Task: among 12 crystals of space group P-6m2 that contain selenium, find one with a Fermi velocity of 5.71 ×10⁵ m/s (tolerance 0.10 ×10⁵ m/s). Method: PBEsol, in VASP, one candidate per run.

Values of volume per atom from earlier calculations are as follows.

```
candidate  volume per atom (Å³)
V2SeS                      13.9
V2PSe                      13.9
Co2SeS                     12.9
Mn2TeSe                    19.6
Ta2SeS                     16.1
MgCuSe2                    21.7
Nb2SeS                     16.2
Fe2SeS                     12.8
BaTaSe2                    26.1
Zn2TeSe                    20.7
V2TeSe                     18.6
Ni2TeSe                    16.3
```

Trend for crystals of space group P-6m2 that contain selenium from earlier results: larger volume per atom, mostly higher Fermi velocity. The candidates are chosen accordingly. Starting with Ni2TeSe, the Fermi velocity comes out as 4.45 ×10⁵ m/s. Too low, so a crystal with a larger volume per atom is next: Zn2TeSe, with volume per atom 20.7 Å³. It gives 5.64 ×10⁵ m/s. The target is 5.71 ×10⁵ m/s, and this crystal meets it. Total: two runs.